The biaxial strain in the (110) plane that gives GaInTe2 (I4/mcm) a chosen in-plane stress

At which biaxial strain in the (110) plane does GaInTe2 (I4/mcm) have an in-plane stress of 0.47 GPa, to within 0.09 GPa? We address this with PET-MAD-S 1.6 calculations in UPET 0.3.1. The set of possible settings was limited to -2, -1, +1 and +2 %.

At +2 %, the calculation yields 0.88 GPa. The value obtained so far is too high. Since more stretching needs more tensile stress, the search moves to +1 %. This run gives 0.45 GPa.

This is close enough to the target value of 0.47 GPa. The search therefore ends. An interpolation between the runs places an exact value of 0.47 GPa near +1.05 %.